Calculations with PBEsol in Quantum ESPRESSO are used to find, among 13 crystals of space group I-4m2 that contain sulfur, one with an effective electron mass of 0.150 mₑ within 0.008 mₑ. Each calculation treats a single candidate. For each candidate, the table below gives the minimum direct gap obtained in previous calculations.

| candidate | minimum direct gap (eV) |
|---|---|
| CaLiAgS2 | 1.02 |
| Cd5Se2S3 | 0.68 |
| Mg4CdSe3S2 | 1.97 |
| Mg3Se2S | 2.66 |
| Ga2CuPS2 | 0.42 |
| Mg2Cd3TeS4 | 0.93 |
| Cd3Se2S | 0.58 |
| Zn3Se2S | 1.43 |
| Zn7Se2S5 | 1.72 |
| Cd2PbS3 | 1.20 |
| Be4CdS5 | 2.64 |
| Be2Cd3Se4S | 0.93 |
| Mg3SeS2 | 2.87 |

In earlier results for crystals of space group I-4m2 that contain sulfur, the minimum direct gap and the effective electron mass mostly rise together, a larger minimum direct gap corresponding to a larger effective electron mass. This trend directs the search.

Starting with Cd2PbS3, one obtains 0.288 mₑ. Since the value is too high, the search moves to a smaller minimum direct gap and takes Ga2CuPS2 (0.42 eV), which yields 0.116 mₑ. A linear estimate from the last two results puts the target near a minimum direct gap of 0.57 eV. The closest remaining candidate is Cd3Se2S, with 0.58 eV, which yields 0.063 mₑ. The rule of thumb fails for Cd3Se2S, whose result moved away from the target. Factors other than the minimum direct gap evidently contribute, and further candidates are examined. Since the value is too low, the search moves to a larger minimum direct gap and takes CaLiAgS2 (1.02 eV), which yields 0.229 mₑ. The result exceeds the target. The next candidate is therefore Cd5Se2S3, whose minimum direct gap is smaller at 0.68 eV. Its result is 0.079 mₑ. Being below the target, the result points to a crystal with a larger minimum direct gap. For Mg2Cd3TeS4, with 0.93 eV, the calculation gives 0.150 mₑ. Since this crystal matches the target of 0.150 mₑ, the search concludes with it.